**Tuning the mean nearest-neighbour distance of CuBSe2 (I-42d) through the pressure**

I looked for the pressure at which CuBSe2 (I-42d) has a mean nearest-neighbour distance of 2.14 Å, within 0.01 Å. The runs used HSE06 in VASP 6.6.1. Keep in mind that the settings are limited to 0, 3, 6 and 12 GPa.

The first run, at 0 GPa, gave 2.16 Å.

The value is too high. From physics, pressure usually brings the atoms closer together. So the next run uses 3 GPa. The result is 2.14 Å.

This lies within the tolerance of the target. The search took two runs.